Finding the biaxial strain in the (001) plane that gives ZrHf2S6 (C2/m) the wanted band gap

Goal: find the biaxial strain in the (001) plane at which ZrHf2S6 (C2/m) has a band gap of 0.51 eV, give or take 0.02 eV. Method: LDA in SIESTA 5.4.2. The crystal structures were relaxed with PBE+D3(BJ) beforehand. For this check, the available settings are -3, -1.5, 0, +1.5 and +3 %, so the answer has to come from one of those.

The first calculation, at 0 %, gives 0.61 eV.

That's too high, and one run doesn't show which way to go, so the next is at +3 %. It gives 0.74 eV.

A linear estimate gives about -2.3 %. The closest available setting is -3 %, with 0.34 eV.

Target is somewhere between -3 % and 0 %. Next run at -1.5 %: 0.52 eV.

That meets the target of 0.51 eV within the tolerance. The search is finished.